# Results of the Young's modulus search over crystals of four elements

Among 13 crystals of four elements, I looked for one with a Young's modulus of 168.1 GPa, within 10.0 GPa, calculating one at a time with MACE-MPA-0 in MACE. The table below collects the volume per atom of the candidates from earlier calculations.

```
candidate           volume per atom (Å³)
TiVCN (P3m1)                         9.2
MgZn3Cd3O7 (Cm)                     14.1
GaB3SbAs3 (Pmm2)                    17.2
Ba2FeSnO6 (P4/mmm)                  13.9
Bi4PBrO4 (C2/m)                     20.5
Ca2LaTaO6 (C2/m)                    14.6
Cu2HgGeS4 (P1)                      20.8
BaSrHf6O12 (R3m)                    13.5
Al2CoNiRu (I4mm)                    12.8
PdIrRuSi6 (P3m1)                    15.8
YAl4In3O12 (R3)                     11.1
Ta2Nb3CN4 (P3m1)                    11.1
Ba2SrHf3O9 (Pmm2)                   14.6
```

To choose, I relied on what earlier results show for crystals of four elements: where the volume per atom is larger, the Young's modulus is mostly lower. I started with Ca2LaTaO6, which gave 133.7 GPa. To bring the value up, I chose Ba2FeSnO6, with a smaller volume per atom of 13.9 Å³, and it gave 172.9 GPa. That puts it within the tolerance, so I stopped the search with this crystal.